Task: find the biaxial strain in the (110) plane at which the volume per atom of ScVO4 (I4_1/amd) reaches 12.08 Å³, within 0.03 Å³. We answer this with r2SCAN calculations in VASP. Only the settings -3, -1.5, 0, +1.5 and +3 % can be used for the runs.

First we calculate at 0 %. This gives 11.81 Å³. The current value is too low. Because stretching a crystal usually gives it more volume, the next setting is +1.5 %. This run gives 11.95 Å³. From the last two runs, a straight line points to about +2.9 %. We use +3 %, the nearest available setting. The result is 12.09 Å³. This is within the tolerance, so the search ends.